### The biaxial strain in the (0001) plane required for a prescribed in-plane stress in GeBiSbTe4 (R3m)

For GeBiSbTe4 (R3m), I determine with PBEsol calculations in VASP the biaxial strain in the (0001) plane at which the in-plane stress comes to 0.65 GPa within 0.10 GPa. For this question I was limited to -2, -1, +1 and +2 %.

The initial run at +2 % gives a value of 1.22 GPa. At this point my result was too high. It is known that more stretching needs more tensile stress, so the next setting I chose was +1 %, and it yielded 0.67 GPa. The result agrees with 0.65 GPa within the tolerance, which concluded the search. In total I made two runs.